This search looked for the pressure that brought the band gap of Bi2Te2S (R3m) to 0.820 eV, within 0.008 eV, using HSE06@PBE calculations in GPAW. Before these calculations, all structures were relaxed with PBE+D3(BJ). The settings open to the runs were limited to 0, 1.5, 3 and 4.5 GPa.

The first calculation was done at 0 GPa and gave 0.941 eV. Starting from an extreme setting gave a value that was too high. With every remaining setting on one side, 3 GPa was tried next, and the result was 0.816 eV. That value was close enough to 0.820 eV, and the search stopped there, having taken two runs. Interpolated between the runs, the setting for exactly 0.820 eV was about 2.90 GPa.